Among 9 crystals of space group I4/mmm, we seek one with a Young's modulus of 244 GPa within 10 GPa. The Young's modulus is calculated for one candidate at a time with PET-MAD-S 1.6 in UPET 0.3.1.

For each candidate, the mean nearest-neighbour distance has been determined in earlier calculations. These values are collected below.

```
candidate   mean nearest-neighbour distance (Å)
Pb5Te4S                                    3.14
HfTi2C3                                    2.16
Li2InPb                                    2.97
Zr2HfN3                                    2.26
HfTi2CN2                                   2.13
Li4AgBr5                                   2.72
HfTiV2Zn12                                 2.68
V2Al                                       2.56
HfAgGe                                     2.71
```

For crystals of space group I4/mmm, prior data suggest that the mean nearest-neighbour distance and the Young's modulus move in opposite directions: a larger mean nearest-neighbour distance mostly coincides with a lower Young's modulus. This relation is used to guide the search.

The search starts with Li2InPb, which gives 39 GPa.

This result is too low, so a crystal with a smaller mean nearest-neighbour distance is chosen next: V2Al, with a mean nearest-neighbour distance of 2.56 Å. It gives 179 GPa.

Drawing a straight line through the last two points, the target corresponds to a mean nearest-neighbour distance near 2.37 Å. Of those left, Zr2HfN3 is closest at 2.26 Å, and its result is 332 GPa.

The search ends without a crystal meeting the target of 244 GPa. Given the computed values and the selection rule, a suitable crystal should have a mean nearest-neighbour distance in the range 2.26 Å to 2.56 Å, yet no untried candidate lies in that range. The nearest value, 179 GPa, was obtained for V2Al.